**Screening crystals that contain scandium for a target formation energy**

Here the question is which crystal among 9 crystals that contain scandium reaches a formation energy of −2.362 eV/atom, within 0.100 eV/atom. We calculate the formation energy candidate by candidate with PBEsol in the unnamed plane-wave code.

The following table shows the volume per atom for each candidate, as obtained in earlier calculations.

| candidate | structure | volume per atom (Å³) |
|---|---|---|
| ScNbPb2O6 | P4/mmm | 13.3 |
| Sc6BN7 | C2/m | 10.5 |
| KScHf2O6 | I-42m | 12.5 |
| LaScSe3 | Pnma | 24.9 |
| ScHfAl | P4/nmm | 21.4 |
| ScBiSeO2 | Cmcm | 16.6 |
| LiSc2Ru | Heusler | 16.8 |
| ScAl2InO6 | P2_1/c | 10.8 |
| LuYSc2O6 | Imm2 | 12.2 |

We can guide the search with a trend seen in earlier results for crystals that contain scandium: where the volume per atom is larger, the formation energy is mostly higher as well.

The first candidate is KScHf2O6, and the calculation gives −3.149 eV/atom. That falls short of the target, so we move to ScBiSeO2, which has a larger volume per atom of 16.6 Å³. The calculation gives −1.957 eV/atom. Too high. A crystal with a smaller volume per atom should bring us closer, so we try ScNbPb2O6 with 13.3 Å³, which gives −2.315 eV/atom. This matches the target of −2.362 eV/atom, so the search stops after three runs.